**Density of Al4AsP3 (Amm2) versus biaxial strain in the (001) plane: search for a target value**

The aim is to find the biaxial strain in the (001) plane at which the density of Al4AsP3 (Amm2) reaches 2.830 g/cm³, within 0.007 g/cm³. Calculations with LDA in GPAW are used. Only the settings -3.6, -2.4, -1.2 and 0 % are accessible to the calculations.

A first run at 0 % gives 2.774 g/cm³. As the value is too low and stretching a crystal usually lowers its density, the next run uses -1.2 %. The result is 2.808 g/cm³. A linear estimate from the last two runs gives about -2.0 %. The closest setting available is -2.4 %, which yields 2.844 g/cm³. No available setting reaches the target of 2.830 g/cm³ within tolerance. The results for the neighbouring settings -2.4 % and -1.2 % bracket it, but neither is close enough. The closest is -2.4 %, with 2.844 g/cm³, and a straight line between the two results reaches the target at about -1.9 %.